Among 10 crystals that contain iron, one is sought whose elastic constant C44 lies within 5.0 GPa of 123.0 GPa. Candidates are calculated one after the other, using PBE in SIESTA.

The table lists the formation energy of each candidate, taken from earlier calculations.

| candidate | formation energy (eV/atom) |
|---|---|
| Cr2FeRuN (P4/mmm) | -0.15 |
| Fe3Pd (Cu3Au type) | 0.05 |
| FeAgAs (P4/nmm) | 0.09 |
| Fe3SnC (Pm-3m) | 0.12 |
| Fe3Pt (Cu3Au type) | -0.09 |
| Fe3Ag (Cu3Au type) | 0.34 |
| FeCo (CsCl type) | -0.09 |
| FeCu2H6 (Fm-3m) | 0.26 |
| FeNi (P4/mmm) | -0.08 |
| FeNi3 (Cu3Au type) | -0.10 |

Earlier data on crystals that contain iron link the formation energy to the elastic constant C44. A higher formation energy there mostly means a lower elastic constant C44. This directs the search.

1. The search starts with Cr2FeRuN. The result is 143.7 GPa.
2. Above the target. The search turns to Fe3Pt, whose formation energy is -0.09 eV/atom, a higher value. Its result is 36.6 GPa.
3. By a straight line through the last two results, the target lies at a formation energy of about -0.14 eV/atom. Among those not yet calculated, FeNi3 is closest, with -0.10 eV/atom. Its result is 122.3 GPa.

This crystal is the match. The search took three runs.